### Screening films with (11-20) faces that contain selenium for a target electron affinity

Target: an electron affinity of 4.159 eV, within 0.050 eV, among 9 films with (11-20) faces that contain selenium. Candidates are run one by one with LDA in VASP. The structures used here were relaxed with r2SCAN in advance. For each candidate, the band gap from earlier calculations is as follows.

```
candidate          crystal structure   film  band gap (eV)
CdHgTeSe(11-20)                 P3m1  9.1 Å          0.928
Mg2Zn2SeS3(11-20)               P3m1  9.9 Å          2.304
Mg4Se3S(11-20)                 P-6m2  8.9 Å          2.118
BeCdHgSe3(11-20)                P3m1  8.1 Å          1.248
Zn2CdSe3(11-20)                 P3m1  4.1 Å          2.095
ZnHgSe2(11-20)                  P3m1  4.1 Å          1.907
InAgSe2(11-20)                  P3m1  8.6 Å          0.697
MgCdSe2(11-20)                  R-3m  3.9 Å          1.183
CuGeAsSe(11-20)                  R3m  7.9 Å          0.272
```

Earlier results show a pattern for films with (11-20) faces that contain selenium. Those with a larger band gap mostly have a smaller electron affinity, which guides the next pick. For CuGeAsSe(11-20), the first candidate, the result is 4.952 eV. That is too high, so a crystal with a larger band gap is next: BeCdHgSe3(11-20), at 1.248 eV. It gives 4.642 eV. Too high, so next is ZnHgSe2(11-20), with its larger band gap (1.907 eV). It comes out at 4.148 eV. This crystal is the one looked for, found after three runs.